# Locating the pressure at which Pt2Si (I4/mmm) attains a given Fermi velocity

For Pt2Si (I4/mmm), the question is which pressure brings the Fermi velocity to 10.479 ×10⁵ m/s, within 0.008 ×10⁵ m/s. This is answered by calculations with PBEsol in VASP. Runs are limited to 0, 2.5, 5 and 7.5 GPa, and no intermediate settings are available.

The initial calculation at 7.5 GPa yields 10.363 ×10⁵ m/s. At the extreme setting used first, the value was too low. Settings on one side are therefore the only ones left, and 2.5 GPa was tried next. It gave 10.481 ×10⁵ m/s. This lies within the tolerance, and the search is complete after two runs in total. The interpolated setting for exactly 10.479 ×10⁵ m/s is about 2.58 GPa.